**Choice of the shear strain between [001] and [100] for a given mean nearest-neighbour distance of YScInN3 (Imm2)**

We search for the shear strain between [001] and [100] that brings the mean nearest-neighbour distance of YScInN3 (Imm2) to 2.27 Å ± 0.01 Å. All runs use PET-OMat-S in UPET 0.3.1. The available settings are 0, +1.8, +3.6 and +5.4 %. No other settings can be run.

At 0 %, the first run gives 2.31 Å. The starting setting was at the edge of the range, and its value is too high. So the search can only move one way. Next is +1.8 %, with a result of 2.29 Å. A straight line through the last two runs reaches the target at about +3.6 %. The nearest available setting is +3.6 %. It gives 2.27 Å. The target is met within the tolerance, and the search is complete.